Question: at which share of S replaced by Se does CsHSO4 (P2_1/c) reach a volume per atom of 16.508 Å³, to within 0.070 Å³? The answer comes from PBEsol calculations run in VASP. The available runs cover 0, 25, 50, 75 and 100 %, and nothing in between or beyond.

At 100 %, the first result is 17.485 Å³. An extreme setting was tried first. The value there is too high. Only one direction is left open. Setting 75 % is run next. It yields 17.182 Å³.

A straight line through the last two runs reaches the target at about 19 %. The nearest available setting is 25 %, which gives 16.528 Å³. This lands within the tolerance around the target of 16.508 Å³, so no further runs are needed.